Candidate search for a specified mean nearest-neighbour distance among crystals that contain oxygen

This search looked for a crystal among 9 crystals that contain oxygen whose mean nearest-neighbour distance was 1.7318 Å to within 0.0060 Å. Each candidate was calculated separately with PBE in the unnamed plane-wave code.

The table below gives the known mean atomic mass of each candidate.

```
candidate      structure  mean atomic mass (u)
Zr2N2O            I4/mmm                 45.29
Al4Si2GeSnO14         Cm                 26.34
Zr4HfO10            I4/m                 46.89
ZrTiPb2O6         P4/mmm                 64.95
LaNbAlPbO6      P4_2/mmc                 56.20
SrCaTi2O6           Pmm2                 31.94
RbCa2Nb3O10       P4/mmm                 37.77
NaInSnO4          Pmc2_1                 45.79
TaO2              rutile                 70.98
```

Earlier results for crystals that contain oxygen showed that those with a higher mean atomic mass mostly had a larger mean nearest-neighbour distance. This guided the choice of candidates.

Starting with ZrTiPb2O6, the result was 2.1620 Å.

To bring the value down toward the target, Al4Si2GeSnO14 was taken next for its lower mean atomic mass of 26.34 u. The result was 1.7335 Å.

Its result lay close enough to the target of 1.7318 Å, so this was the crystal that was looked for.